For Si (diamond), the share of Si replaced by C is sought at which the heat capacity at 300 K equals 9.31 J/(K·mol of atoms) within 0.70 J/(K·mol of atoms). The search uses PBEsol as implemented in Quantum ESPRESSO. The available runs are restricted to 0, 12.5, 62.5, 87.5 and 100 %.

Run one is made at 62.5 % and gives 12.63 J/(K·mol of atoms). This is above the target, and a single run does not show which way to move, so a second run is made at 87.5 %. It gives 9.26 J/(K·mol of atoms). The result is within tolerance, which concludes the search. An interpolation between runs places the exact value of 9.31 J/(K·mol of atoms) at around 87.1 %.